Adjusting the biaxial strain in the (001) plane to bring ScGa2InO6 (Cm) to a target volume per atom

Aim: find the biaxial strain in the (001) plane at which ScGa2InO6 (Cm) has a volume per atom of 12.33 Å³ (tolerance 0.02 Å³). Method: PBEsol, run in VASP. Possible settings for the runs: 0, +1, +2 and +3 % only.

Starting at 0 % gives 12.06 Å³. As the value is too low and stretching a crystal usually gives it more volume, the search moves to +2 %. This gives 12.34 Å³. Inside the tolerance, so search finished. Total: two runs.